Calculations with PBE in Quantum ESPRESSO are used to determine the thickness of a film with (10-10) faces at which AlN (wurtzite) attains a band gap of 2.62 eV, to within 0.01 eV. The calculations, however, can be carried out only at the settings 8.1, 10.8, 13.6 and 16.3 Å, and the answer must therefore be sought among these values.

The first run, at 8.1 Å, gives 2.52 eV. Since the first run used a boundary setting and fell short of the target, there was no choice about the direction in which to proceed. The following run, with 13.6 Å, gave 2.69 eV. With the target bracketed by the runs at 8.1 Å and 13.6 Å, the next setting is 10.8 Å, lying between them. It yields 2.62 eV. The result falls within the tolerance of the target, and the search is complete after three runs.